Among 9 crystals that contain tin, which one has a Young's modulus of 96.9 GPa (within 1.0 GPa)? We compute candidates singly with GFN1-xTB in tblite.

Earlier calculations supply the mean nearest-neighbour distance for all candidates. We list them in the table below.

```
candidate  structure  mean nearest-neighbour distance (Å)
SiSn        P6_3/mmc                               2.4683
SiGe7Sn2        Imm2                               2.5034
Si2Sn           P3m1                               2.4895
Si5Sn2Pb          Cm                               2.4975
Si3Ge4Sn3         Cm                               2.5095
Si6Ge4SnC         Cm                               2.3089
Si2Ge7Sn        Imm2                               2.4828
Si2GeSn5          Cm                               2.6314
Ge7Sn             Cm                               2.4976
```

Earlier results on crystals that contain tin guide the search. In that group, crystals whose mean nearest-neighbour distance is larger mostly have a lower Young's modulus. Si5Sn2Pb comes first. Its Young's modulus is 55.4 GPa. The value lies below the target, so the next candidate has a smaller mean nearest-neighbour distance: SiSn at 2.4683 Å, giving 56.8 GPa. Since the value is too low, we choose Si6Ge4SnC, with a smaller mean nearest-neighbour distance of 2.3089 Å, and obtain 96.7 GPa. That matches the target 96.9 GPa within the tolerance, and the search stops at this crystal after three runs.